To find the biaxial strain in the (0001) plane that gives ScFeBi2O6 (R3) a density of 7.605 g/cm³ (within 0.010 g/cm³), I ran a series of PBEsol calculations in VASP 6.6.1. Runs can be set up at 0, +1, +2 and +3 %, but not at any setting other than these.

I started at 0 %, which gives 7.891 g/cm³.

The value so far is too high. Since stretching a crystal usually lowers its density, the next setting to try is +2 %, which gives 7.708 g/cm³.

A straight line through the last two runs reaches the target at about +3.1 %. The nearest available setting is +3 %, which gives 7.608 g/cm³.

That falls within the tolerance around the target, which ends the search.